The question addressed here is which of 11 crystals that contain hafnium reaches a density of 9.13 g/cm³, with a tolerance of 0.10 g/cm³. It is answered by calculating the density with TPSS in VASP, candidate by candidate. The mean atomic mass of each candidate is already known and is listed below.

| candidate | structure | mean atomic mass (u) |
|---|---|---|
| Hf2TeN2 | P-3m1 | 103 |
| Hf3Nb2SiN6 | P-3m1 | 69 |
| Ba2HfTiO6 | Amm2 | 60 |
| Ba2ZrHfO6 | P4/mmm | 64 |
| HfTaC2 | P4/mmm | 96 |
| KLaHf2O6 | Amm2 | 63 |
| ZrHfC2 | P4/mmm | 73 |
| SrHf3O6 | R32 | 72 |
| HfSnN2F2 | P-4m2 | 61 |
| HfAl3 | I4/mmm | 65 |
| BaSrHfSnO6 | F-43m | 62 |

Previous results for crystals that contain hafnium suggest that the density is mostly higher when the mean atomic mass is higher, and the candidates are chosen accordingly.

Calculated first, Ba2ZrHfO6 gives a density of 7.20 g/cm³.

This lies below the target. With its higher mean atomic mass of 72 u, SrHf3O6 is calculated next and gives 9.19 g/cm³.

This is close enough to the target of 9.13 g/cm³, and the search concludes with this crystal after two runs.